Calculations with r2SCAN+rVV10, carried out in VASP, are used to find the pressure at which CdPbS2 (Cm) has a lattice parameter c of 4.083 Å, to within 0.001 Å. At settings other than 0, 0.5, 1 and 1.5 GPa, no runs could be done.

A first run is made at 0 GPa. It gives 4.087 Å.
The current result is too high, and pressure usually shortens the lattice parameters. This fixes the side on which the next setting is chosen. At 0.5 GPa the calculation gives 4.084 Å.
With this value the tolerance is met, and the search is complete.